Calculations with optB88-vdW in SIESTA 5.4.2 were made one candidate at a time to find which of 11 crystals that contain hafnium had a band gap of 1.061 eV, with a tolerance of 0.030 eV. The atomic positions and cells had been relaxed with PBE+D3(BJ) before the present calculations were made. Before the search, the mean atomic mass of every candidate was available. These values are listed in the table that follows.

```
candidate   structure  mean atomic mass (u)
Hf2TaSe2S4      P-3m1                    92
HfTaSe2S2        P3m1                    97
HfSn3Se8        P-3m1                    97
HfSnSe2S2        P3m1                    87
Zr3HfS8         P-3m1                    59
ZrHfSnS6         P3m1                    65
HfSn4Se2S8       P3m1                    71
HfTaVSe6         P3m1                    98
Hf5Se3S7         P3m1                    90
HfZnAl2O6       P-3m1                    39
HfTiVTe6         P3m1                   116
```

Previous results had indicated that, among crystals that contain hafnium, a higher mean atomic mass usually meant a smaller band gap, and candidates were chosen with this in view.

The first candidate was Zr3HfS8, whose band gap came out at 0.640 eV.

The result fell short of the target, and a candidate with a lower mean atomic mass was chosen, HfZnAl2O6 at 39 u. This gave 1.060 eV.

The crystal examined last was accordingly the one being looked for.